## Target volume per atom of SnSbCl (P3m1): search over the pressure

The volume per atom of SnSbCl (P3m1) is to be brought to 31.4 Å³, within 0.2 Å³, by choosing the pressure. Calculations use rVV10 in VASP 6.6.1. Only the settings 0, 2, 4 and 6 GPa are available for calculation.

Run 1 is at 2 GPa and gives 29.8 Å³.

The search has so far given a value that is too low. We used the fact that pressure lowers the volume per atom to choose the next setting. That setting is 0 GPa. The result is 31.5 Å³. This result matches the target of 31.4 Å³ within the tolerance. The search ends here, after two runs.